Calculations with PBEsol in ABINIT were used to find the pressure at which the volume per atom of SrMgHfTiO6 (F-43m) came to 12.09 Å³, to within 0.02 Å³. Runs were available for 0, 2, 4 and 8 GPa, and only for these.

At 0 GPa, the starting point, the result was 12.36 Å³.
It is known that pressure lowers the volume per atom. With the value too high, 2 GPa was chosen next and gave 12.23 Å³.
A straight line through the last two runs reached the target at about 4.2 GPa. The nearest available setting was 4 GPa, which gave 12.10 Å³.
Since this met the target within the tolerance, the search was complete after three runs.